This section describes a search among 8 sheets that contain indium for an electron affinity of 5.8 eV, allowing 0.1 eV. Candidates are calculated one at a time with r2SCAN in VASP 6.6.1. The geometries entering these calculations come from an earlier relaxation with PBEsol. We begin from the band gap of the candidates, taken from earlier calculations and given in the table that follows.

```
candidate,band gap (eV)
ScInSb4Se8Br2,1.4
InSe,2.1
GaIn2Se3,2.2
InSb2Se4Br,1.5
In4Se5S,0.7
InTe,2.0
InI,2.3
Ga2In4TeSe5,1.6
```

For sheets that contain indium, earlier results indicate that the electron affinity is mostly smaller where the band gap is larger. The choice of candidates follows this trend. The search opens with InI, which gives 2.5 eV. This is too low, so the next candidate should have a smaller band gap. We take ScInSb4Se8Br2, with a band gap of 1.4 eV, and obtain 4.2 eV. The result lies below the target, and we therefore turn to a crystal with a smaller band gap: In4Se5S, whose band gap is 0.7 eV. It gives 5.8 eV. With this value inside the tolerance, the search is complete after three runs, and this crystal is the one sought.